Selecting a crystal by shear modulus from crystals that contain titanium

I searched 12 crystals that contain titanium for a shear modulus of 130.0 GPa within 4.0 GPa. The shear modulus of each candidate was computed individually with PET-OMat-S in UPET.

The table below lists the formation energy of each candidate, taken from earlier calculations.

<table>
<tr><th>candidate</th><th>formation energy (eV/atom)</th></tr>
<tr><td>Zr2TiCrN4 (P2/m)</td><td>-1.3983</td></tr>
<tr><td>Ti2V3Mo3 (Pmm2)</td><td>-0.0503</td></tr>
<tr><td>ZrTiH2 (Pmm2)</td><td>-0.3902</td></tr>
<tr><td>Ti2TaNbAl12 (Pmmm)</td><td>-0.3812</td></tr>
<tr><td>TiTaAg2 (P4/mmm)</td><td>0.2209</td></tr>
<tr><td>Ti7C3N4 (I4mm)</td><td>-1.4172</td></tr>
<tr><td>TiMo2SnS8 (C2/m)</td><td>-0.6633</td></tr>
<tr><td>YTiSn (P4/nmm)</td><td>-0.5482</td></tr>
<tr><td>Hf2Ti3W3Si8 (Pmm2)</td><td>-0.2923</td></tr>
<tr><td>Ti3Nb3SiGe2 (P-62m)</td><td>-0.6324</td></tr>
<tr><td>TiTaSiGe (Pmm2)</td><td>-0.3187</td></tr>
<tr><td>Ti3CoSi4 (Pm)</td><td>-0.5676</td></tr>
</table>

For crystals that contain titanium, earlier results indicate that the shear modulus is mostly lower where the formation energy is higher. I chose the candidates accordingly.

1. A first calculation for ZrTiH2 gave 22.1 GPa.
2. This is too low, so I turned to a crystal with a lower formation energy: Ti7C3N4, whose formation energy is -1.4172 eV/atom. It gave 173.4 GPa.
3. The value was too high. TiMo2SnS8 has a higher formation energy (-0.6633 eV/atom) and gave 25.2 GPa.
4. From the last two results, a linear estimate pointed to a formation energy of about -1.1964 eV/atom. Among the remaining candidates, Zr2TiCrN4 was closest, with -1.3983 eV/atom, and its result was 117.7 GPa.

The results and the search rule place the wanted crystal at a formation energy between -1.4172 eV/atom and -1.3983 eV/atom. Because no untried candidate lies in that range, the search ends here after four runs. Of the crystals computed, Zr2TiCrN4 came nearest, at 117.7 GPa.